Which of 12 films with (110) faces that contain oxygen has an ionisation energy of 6.634 eV, within 0.200 eV? Candidates are calculated one by one with HSE06@PBE in GPAW. Geometry came from a prior PBEsol relaxation.

Band gap of the candidates, from earlier calculations:

| candidate | crystal structure | film | band gap (eV) |
|---|---|---|---|
| Hf3Sn3S10O2(110) | – | 8 Å, O at the surface | 1.7 |
| ZrO2(110) | I4_1/amd | 4.2 Å | 4.7 |
| Zn3Se2O(110) | – | 12 Å, O at the surface | 1.4 |
| Ge2N2O(110) | Cmc2_1 | 14.8 Å | 3.4 |
| GaPO4(110) | C222_1 | 5.0 Å | 6.4 |
| CaSO4(110) | F-43m | 9.0 Å | 5.8 |
| SiGeO4(110) | I4_1md | 8.6 Å | 4.9 |
| Cd2As2O7(110) | C2/m | 5.5 Å | 3.8 |
| LaSO(110) | Cmce | 5.4 Å | 3.2 |
| HfSiO4(110) | F-43m | 8.7 Å | 2.5 |
| ZnO(110) | zinc blende | 4.8 Å | 3.2 |
| MgTa2O6(110) | Pmn2_1 | 8.9 Å | 4.9 |

Among films with (110) faces that contain oxygen, earlier results link a larger band gap to a higher ionisation energy in most cases. The search uses this to pick the next candidate.

First candidate: GaPO4(110). Ionisation energy: 9.721 eV. The result is above target, so LaSO(110), with a smaller band gap of 3.2 eV, is next. It gives 4.604 eV. Line through the last two results: band gap ≈ 4.5 eV. Nearest candidate left is ZrO2(110) at 4.7 eV. It gives 6.523 eV. Target met. This crystal ends the search after three runs.